The pressure at which the mean nearest-neighbour distance of SrTiAl2O6 (R32) equals 1.9088 Å, to within 0.0005 Å, is found by calculations in GPAW with PW91. Admissible settings: 0, 2.5, 5 and 7.5 GPa. No intermediate values can be computed.

At 0 GPa, the first run yields 1.9187 Å. With the value too high, the next setting is chosen on the side indicated by physics: pressure usually brings the atoms closer together. This gives 2.5 GPa, with the result 1.9153 Å. Fitting a straight line to the last two runs gives roughly 7.3 GPa. The closest setting is 7.5 GPa, where the value is 1.9085 Å. This meets the target 1.9088 Å within the tolerance. The search ends, having taken three runs.